Which of 13 crystals of space group Cm has a mean nearest-neighbour distance of 2.6757 Å, within 0.0200 Å? The mean nearest-neighbour distance is calculated with PBEsol in the unnamed plane-wave code, one candidate at a time.

The table below gives the known mean atomic mass of every candidate.

| candidate | mean atomic mass (u) |
|---|---|
| Sn2P2IBr | 84.4 |
| Nb3Co6AgW3 | 99.4 |
| In4Te5S | 112.9 |
| Al2InSb2As | 81.2 |
| Sn3Pb3Te2SeS3 | 117.3 |
| AlGa4InAs6 | 72.5 |
| AlGaIn4P6 | 61.8 |
| Al2Ga3InAs4N2 | 58.8 |
| ZrCu | 77.4 |
| TaAg3Pt | 139.9 |
| CdCu2SiTe3Se | 91.2 |
| Si6SnC3 | 32.3 |
| MgZn2Te3 | 89.6 |

Among crystals of space group Cm, previous calculations indicate that a higher mean atomic mass usually goes with a larger mean nearest-neighbour distance. This trend informs which candidate to examine next. The search starts with Al2InSb2As, which gives 2.5666 Å. The last result lies below the target, which points to a crystal with a higher mean atomic mass. CdCu2SiTe3Se, at 91.2 u, produces 2.4713 Å. Despite its mean atomic mass, CdCu2SiTe3Se leaves the value further from the target than before. The guide is imperfect, and the search goes on from here. With the value below the target, In4Te5S is chosen for its higher mean atomic mass of 112.9 u. Its result is 2.6740 Å. At 2.6740 Å, the value for In4Te5S satisfies the requirement, after three runs in all.